The question is which biaxial strain in the (001) plane brings the mean nearest-neighbour distance of MnCoAs4 (P2/m) to 2.3347 Å within 0.0010 Å. I calculate this with PBEsol in VASP 6.6.1. I could only run the calculations at -2, -1, 0, +1 and +2 %.

The run at +1 % comes first and gives 2.3598 Å. So far the result is too high, and stretching a crystal usually moves its atoms apart. I therefore tried -1 % next and got 2.3470 Å. A straight line through the last two runs reaches the target at about -2.9 %. The nearest available setting is -2 %, which gives 2.3342 Å. This falls within the tolerance, so I ended the search.